## Finding a crystal with a wanted mean nearest-neighbour distance among crystals of space group Pmc2_1

Which of 10 crystals of space group Pmc2_1 has a mean nearest-neighbour distance of 2.1348 Å, within 0.0300 Å? The mean nearest-neighbour distance is calculated with PBEsol in VASP, one candidate at a time.

Already available for each candidate is its mean atomic mass, as follows.

| candidate | mean atomic mass (u) |
|---|---|
| SrTiSi2 | 48 |
| MgCdTe2 | 98 |
| CuAgP2Se2 | 65 |
| ScNbB2 | 40 |
| Y2MgGeSb | 79 |
| InBPN | 43 |
| ZrTaSi2 | 82 |
| Cd2AgBiO4 | 76 |
| ZrHfMo2Si2 | 86 |
| LiMnSnO4 | 35 |

The choice rests on earlier results for crystals of space group Pmc2_1, in which a higher mean atomic mass mostly comes with a larger mean nearest-neighbour distance. The search starts with CuAgP2Se2, which gives 2.2740 Å. The result is too high. Next is SrTiSi2, whose mean atomic mass is lower at 48 u, and it gives 2.6202 Å. Against expectation, the value for SrTiSi2 moves off target. Other factors besides mean atomic mass play a part, and the search goes on. Since the value is too high, LiMnSnO4 follows, with its lower mean atomic mass of 35 u. The result is 1.9519 Å. By a straight line through the last two results, the target lies at a mean atomic mass of roughly 39 u. Next is ScNbB2 (40 u), with a result of 2.1276 Å. This crystal is the one that was looked for, so the search ends here.